Which of 14 crystals of space group Cm has a minimum direct gap of 1.6 eV, within 0.1 eV? The candidates were calculated one at a time with LDA in SIESTA to answer this. For each candidate, the formation energy is already known from previous calculations and is shown below.

| candidate | formation energy (eV/atom) |
|---|---|
| CdSn5O6 | −1.53 |
| Mg3CdO4 | −2.64 |
| Y3Sc2Al3N8 | −2.01 |
| CdGe2SnN4 | −0.15 |
| Ga3Se2S | −0.63 |
| Y3Sc2In3N8 | −1.56 |
| WMo3Se2S6 | −1.04 |
| Ga5As3P2 | −0.35 |
| MgGeO2 | −2.11 |
| Y3Sc2Ga3N8 | −1.66 |
| Sc2InBiO6 | −2.81 |
| W3MoO12 | −2.47 |
| Al4As3P | −0.52 |
| HfSiC2 | −0.17 |

Among crystals of space group Cm, a higher formation energy has mostly gone along with a smaller minimum direct gap in earlier results, which served as a guide in this search.

1. The first candidate is Ga5As3P2, whose minimum direct gap comes out as 0.9 eV.
2. Since the result lies below the target, the next candidate has a lower formation energy. It is Y3Sc2In3N8, at −1.56 eV/atom, and it gives 1.1 eV.
3. As the result falls short of the target, W3MoO12, with a lower formation energy of −2.47 eV/atom, is calculated next and gives 0.8 eV.
4. Contrary to the rule of thumb, W3MoO12 takes the value further from the target, which shows that the formation energy does not decide everything, and the search continues. Being too low, the result leads to Sc2InBiO6, a candidate with a lower formation energy of −2.81 eV/atom. Its calculation gives 2.6 eV.
5. Drawing a straight line through the last two points gives a formation energy of roughly −2.62 eV/atom for the target, and the nearest remaining candidate, Mg3CdO4 (−2.64 eV/atom), yields 1.6 eV.

This crystal meets the target within the tolerance and ends the search.